**Finding the biaxial strain in the (001) plane that gives HfSiO4 (I4_1/amd) a target band gap**

The task is to find the biaxial strain in the (001) plane that gives HfSiO4 (I4_1/amd) a band gap of 7.296 eV, to within 0.008 eV. The runs use HSE06 in VASP 6.6.1. Calculations are available only at the following settings: -1, -0.5, 0, +0.5 and +1 %.

At 0 %, the result is 7.239 eV. Since the result is too low and one run cannot tell the direction, a second run follows at -0.5 %. It gives 7.280 eV. The last step did not go far enough. At -1 % the result is 7.321 eV. Between the neighbouring settings -1 % and -0.5 % the result passes the target value of 7.296 eV, but neither lies within the tolerance. The best available setting is -0.5 %, which gives 7.280 eV. Interpolating linearly puts the target at about -0.70 %.